### Searching crystals that contain aluminium for a set effective electron mass

The task was to find, among 10 crystals that contain aluminium, one whose effective electron mass was 0.460 mₑ within 0.030 mₑ. Candidates were calculated one at a time with r2SCAN in VASP. From earlier calculations, the candidates had the following values of band gap:

| candidate | band gap (eV) |
|---|---|
| Al3Ga3As2P4 (Pmm2) | 1.652 |
| AlAgHg2S4 (I-42m) | 0.852 |
| La2YAlO6 (P2_1) | 4.631 |
| Al3Ga2In3As2P6 (P1) | 1.485 |
| AlGa2InAs4 (P-4m2) | 0.871 |
| Al3InS6 (Cm) | 1.819 |
| La2ScAl3O9 (Cmmm) | 2.619 |
| AlGaIn4N6 (P3) | 0.799 |
| LaYAl2O6 (Imm2) | 4.668 |
| Y2AlInN4 (Pmm2) | 1.731 |

The choice was guided by earlier results for crystals that contain aluminium: a larger band gap mostly went with a larger effective electron mass.

We started with AlAgHg2S4, which gave 0.135 mₑ. This was too low, so the next candidate had a larger band gap: La2ScAl3O9, at 2.619 eV. It gave 0.953 mₑ. A straight line through the last two results put the target at a band gap of about 1.554 eV. Of those left, Al3Ga2In3As2P6 came nearest, at 1.485 eV, and gave 0.196 mₑ. The linear estimate pointed to a band gap of about 1.880 eV. Among the remaining candidates, Al3InS6 was nearest with 1.819 eV, and it gave 0.556 mₑ. A linear estimate from the last two results gave a band gap of about 1.730 eV. The closest remaining candidate was Y2AlInN4 (1.731 eV), which gave 0.466 mₑ. It met the target of 0.460 mₑ, so no further crystals were examined.